**Which biaxial strain in the (0001) plane puts the minimum direct gap of KBrO3 (R3m) where we want it**

We want the biaxial strain in the (0001) plane at which KBrO3 (R3m) has a minimum direct gap of 4.183 eV, give or take 0.009 eV. The runs below use r2SCAN in VASP. Only the following settings are available for the runs: 0, +1.2, +2.4 and +3.6 %.

A first calculation at 0 % comes out at 4.061 eV. Since the opening run sat at an extreme of the available settings and fell short, there is only one direction left to go. The next choice is therefore +2.4 %, which gives 4.179 eV. That meets the target within the tolerance, and the search ends here.